Using r2SCAN in the unnamed plane-wave code, we looked for the strain along [001] under uniaxial stress at which the volume per atom of ZrHf3O8 (P-42m) equals 10.923 Å³ to within 0.020 Å³. Runs are only possible at the following settings: -3, -2, -1 and 0 %.

Starting from 0 %, the result is 11.145 Å³.

Our current value is too high. Physics points the way here: stretching a crystal usually gives it more volume. Following that, we moved to -1 % and obtained 11.058 Å³.

Drawing a straight line through the last two results puts the target near -2.6 %, so we run at -3 %, the closest setting available, and get 10.887 Å³.

Since the results at -3 % and -1 % bracket the target, we try -2 %, which lies between them, and get 10.972 Å³.

The target of 10.923 Å³ lies between the results for -3 % and -2 %, two neighbouring settings, and neither is close enough to count. The search therefore ends with -3 % as the closest setting, at 10.887 Å³. Linear interpolation between the two results suggests the target would be reached at about -2.6 %.

Here is the full list of runs from this page, kept in the order we ran them.

```
strain (%)  volume per atom (Å³)
0                         11.145
-1                        11.058
-3                        10.887
-2                        10.972
```